This exercise looks for a linear thermal expansion coefficient at 300 K of 9.04 ×10⁻⁶/K, within 0.50 ×10⁻⁶/K, among 11 crystals of space group Pm-3m. Candidates are run one after the other with PET-OMAD-S in UPET. For each candidate the Debye temperature is already known from previous calculations, as shown below.

```
candidate  elastic Debye temperature (K)
Ti3AlC                            632.46
Sr4SeS3                           304.31
Sc3AlC                            630.54
Sc3InN                            506.76
YPb3S4                            197.38
Mg8Si3Ge                          495.13
Sr4TeS3                           284.74
Sc3TiN4                           941.29
Mg4Se3S                           412.56
Sr3SnO                            295.69
Sr3CaTe4                          213.43
```

Among crystals of space group Pm-3m, a higher Debye temperature has mostly gone with a smaller linear thermal expansion coefficient at 300 K in earlier results. The search uses this to choose candidates.

We start with Mg8Si3Ge and obtain a linear thermal expansion coefficient at 300 K of 14.10 ×10⁻⁶/K.

We need a lower value and therefore a higher Debye temperature. The next candidate, Ti3AlC (632.46 K), yields 5.83 ×10⁻⁶/K.

A straight line through the last two results puts the target at a Debye temperature of about 579.16 K. Of those left, Sc3AlC comes nearest (630.54 K), and it gives 7.78 ×10⁻⁶/K.

We need a higher value and therefore a lower Debye temperature. The next candidate, Sc3InN (506.76 K), yields 8.95 ×10⁻⁶/K.

This crystal is the one that was looked for, and the search ends.